At which share of O replaced by S does the volume per atom of BaO (NiAs type) come to 24.599 Å³? The answer is found by calculations with SevenNet-l3i5 in SevenNet 0.13.0. A deviation of up to 0.600 Å³ is accepted. Runs are possible only at the following settings: 0, 25, 50, 87.5 and 100 %.

A first calculation is made at 100 %. It returns 33.306 Å³. With 87.5 %, the second run gives 31.845 Å³. It is chosen because the first run, made at the end of the range, gave a value that is too high. Only one side of the range was left to search. The last two results define a straight line. This line meets the target at about 26 %. The next run uses the nearest setting, 25 %, and gives 24.759 Å³. This value lies within the tolerance. The search is complete after three runs.